Using PET-OMat-S in UPET 0.3.1, we calculate the elastic constant C33 of 13 crystals that contain zirconium one by one until a value of 175.31 GPa, within 20.00 GPa, is found.

Earlier calculations provide the formation energy of every candidate. These values are collected in the following table.

```
candidate            formation energy (eV/atom)
Zr3Nb2Al (R32)                            0.032
Zr3HfN4 (P4/mmm)                         -1.815
ZrTi3B8 (P6/mmm)                         -0.998
Zr2InSe3 (P-3m1)                         -1.012
ZrNb3N4 (R-3m)                           -1.140
ZrTaC2 (P4/mmm)                          -0.800
ZrMn6Al3As3 (P-6m2)                      -0.347
Zr5HfN6 (P-6m2)                          -1.769
Zr2TaWN2 (P4mm)                          -0.485
Zr2NbCN2 (P-3m1)                         -1.254
Zr10Al7 (P-31m)                          -0.369
ZrHfIn6 (I4mm)                           -0.151
Zr3Hf2In (P-6m2)                         -0.068
```

Among crystals that contain zirconium, a higher formation energy mostly goes with a lower elastic constant C33, as earlier results show. This tells us which candidates to try first.

We begin with Zr5HfN6, whose elastic constant C33 comes out at 471.56 GPa. We are above the target, so a crystal with a higher formation energy comes next. For ZrTaC2, with -0.800 eV/atom, the value is 581.61 GPa. For ZrTaC2 the value has moved the wrong way, although the formation energy suggested otherwise. This is a reminder that the formation energy is only a rough guide, and the search continues. We are above the target, so a crystal with a higher formation energy comes next. For Zr3Nb2Al, with 0.032 eV/atom, the value is 174.53 GPa. With this value inside the tolerance, the search is complete after three runs, and this crystal is the one sought.